Finding the strain along [100] under uniaxial stress that gives La2LuYO6 (Pm) a chosen effective electron mass

The task: find the strain along [100] under uniaxial stress at which La2LuYO6 (Pm) has an effective electron mass of 1.449 mₑ, give or take 0.005 mₑ. Calculations with PBE, run in VASP, will answer it. You cannot pick any value you like here. Runs are possible at -3, -1.5, 0 and +1.5 %, and at no other settings.

To begin, a run at 0 % yields 1.418 mₑ. Since the result is too low and a single run cannot show the direction, we try −1.5 % next, which gives 1.377 mₑ.

Next, we draw a straight line through the last two points. It meets the target near +1.1 %, so we run at +1.5 %, the closest setting, and get 1.451 mₑ. Here the result matches the target of 1.449 mₑ within the tolerance, and the search ends.

All of the runs discussed so far are collected in the following table, from first to last.

```json
[
  {"strain (%)": 0, "electron mass (mₑ)": 1.418},
  {"strain (%)": -1.5, "electron mass (mₑ)": 1.377},
  {"strain (%)": 1.5, "electron mass (mₑ)": 1.451}
]
```